Using PBEsol+D3 in GPAW, I calculate the minimum direct gap of 15 crystals of two elements one at a time until one reaches 2.4 eV within 0.3 eV. I took the structures from an earlier relaxation with HSE06+D3. The mean atomic mass of all candidates is known beforehand. It is given in the following table.

```
candidate,mean atomic mass (u)
Se2C (Pnma),57
HgO (Pnma),108
CS2 (Cmce),25
GaSe (R3m),74
CS2 (Pnma),25
CO2 (Pbcn),15
SnF4 (C2/c),39
As2Se3 (C2/m),77
Se2C (Pbcn),57
Te2C (Pbcn),89
CO2 (Pnma),15
HgSe (Pnma),140
GaS (R-3m),51
Te2C (Pnma),89
CF4 (C2/c),18
```

In earlier results for crystals of two elements, the minimum direct gap mostly went down when the mean atomic mass went up. This guides the search. The search begins with Te2C (Pnma). Its minimum direct gap is 1.4 eV. Below the target. A crystal with a lower mean atomic mass comes next, As2Se3 with 77 u, giving 0.6 eV. The rule of thumb fails for As2Se3: its result is further from the target. So the mean atomic mass does not settle it, and I keep searching. I need a higher value, so I go to a crystal with a lower mean atomic mass. For Se2C (Pnma), with 57 u, I get 2.7 eV. With this crystal the search is complete after three runs.